For WMo3Se3S5 (Pm), the question is what share of Mo replaced by Hf gives a volume per atom of 21.201 Å³, within 0.100 Å³. Runs at different settings were calculated in the unnamed code with PBE+D3(BJ). It should be kept in mind that runs are possible only at 0, 33.3, 66.7 and 100 %.

The search starts at 0 %, where the result is 18.301 Å³. Since the first result was too low and it came from the setting at the very end of the range, the search had to move in the only direction left. This led to 66.7 %, which gave 20.151 Å³. Since the last step was in the right direction but too small, the next run is made at 100 %. The value there is 21.260 Å³. This meets the target of 21.201 Å³ within the tolerance, and the search ends. If the runs are interpolated, the setting for exactly 21.201 Å³ comes out as about 98.2 %.